Here the search runs over 11 crystals that contain bismuth, seeking a maximum zone-centre phonon frequency without LO shift of 221 cm⁻¹ within 10 cm⁻¹. We compute one candidate at a time, with LDA in CP2K 2026.2.

The mean nearest-neighbour distance of each candidate is known from earlier calculations and is listed below.

```
candidate    structure  mean nearest-neighbour distance (Å)
GaInBiP           Pmm2                               2.5273
ScAlBi2O6        P-6m2                               2.0300
GaIn2Bi3         I-4m2                               2.8013
Bi2SbTe3          P3m1                               3.0571
GaIn3BiAs3        Amm2                               2.6068
GeBi2Te2Se2        R3m                               2.8899
In5TlBi6         P-4m2                               3.0852
SnBiSbS4         I-4m2                               2.7415
Al3BiAsP          Imm2                               2.4628
Bi2SbSe3          P3m1                               2.8881
SnBiSbSe4        I-4m2                               2.8554
```

For crystals that contain bismuth, previous results suggest that the maximum zone-centre phonon frequency without LO shift is mostly lower where the mean nearest-neighbour distance is larger. The choice is guided by this. The first candidate is Bi2SbSe3, with a maximum zone-centre phonon frequency without LO shift of 187 cm⁻¹. To bring the value up, we pick SnBiSbSe4, whose mean nearest-neighbour distance of 2.8554 Å is smaller. This yields 138 cm⁻¹. This is a step in the wrong direction: SnBiSbSe4 departs from the target despite the rule of thumb. So the mean nearest-neighbour distance does not decide everything, and we carry on. To bring the value up, we pick SnBiSbS4, whose mean nearest-neighbour distance of 2.7415 Å is smaller. This yields 227 cm⁻¹. The search is therefore over: this crystal meets the requirement.